The question was at which share of Sc replaced by Al the lattice parameter c of YSc4N5 (I4/m) would come to 4.548 Å, with a tolerance of 0.009 Å. Calculations with SevenNet-0 in SevenNet were used to answer it. Only the settings 0, 25, 50, 75 and 100 % were accessible to the calculations.

Starting at 0 %, the calculation returned 4.616 Å. The first result, obtained at the end of the available range, was too high. Only one direction was left to search, and 25 % was tried next. It gave 4.581 Å.

The last two runs, joined by a straight line, pointed to about 49 %. The next run was therefore made at 50 %, the nearest available setting, and gave 4.547 Å. The value fell within the tolerance around the target of 4.548 Å, which ended the search.

The following table records every run, in the sequence in which it was done.

```
share replaced (%)	c (Å)
0	4.616
25	4.581
50	4.547
```